## Finding the biaxial strain in the (001) plane that gives PrAlSn (I4_1md) the wanted volume per atom

Goal: find the biaxial strain in the (001) plane at which PrAlSn (I4_1md) has a volume per atom of 25.77 Å³, give or take 0.07 Å³. Method: SevenNet-0 in SevenNet. Calculations were possible at -3, -1.5, 0, +1.5 and +3 %, and at no other settings.

First run at +3 %: 27.01 Å³. The value so far is too high. Since stretching a crystal usually gives it more volume, the next run goes to 0 %, which gives 26.27 Å³. A straight line through the last two runs reaches the target at about −2.0 %. The nearest available setting is −1.5 %, which gives 25.92 Å³. The value is closer but not there yet, so −3 % is next. It gives 25.59 Å³. This search ends without a match. The target, 25.77 Å³, falls between the results for the neighbouring settings −3 % and −1.5 %, and neither is close enough. −1.5 % comes nearest, with 25.92 Å³. A linear estimate puts the target at roughly −2.2 %.